### Pressure that gives WMoSeS3 (P3m1) the wanted mean nearest-neighbour distance

This run series determines the pressure at which the mean nearest-neighbour distance of WMoSeS3 (P3m1) reaches 2.4215 Å, within 0.0004 Å. Each run is a MACE-MPA-0+D3(BJ) calculation in MACE 0.3.16. The available settings are limited to 0, 1, 2 and 3 GPa.

A first calculation is made at 0 GPa. It returns 2.4297 Å.
The value so far is too high. Since pressure usually brings the atoms closer together, the next setting is taken from the side this points to. That setting is 1 GPa. It gives 2.4269 Å.
A linear estimate from the last two runs puts the target near 2.9 GPa. The closest setting that can be used is 3 GPa. It gives 2.4217 Å.
The target of 2.4215 Å is reached within the tolerance. The search stops after three runs.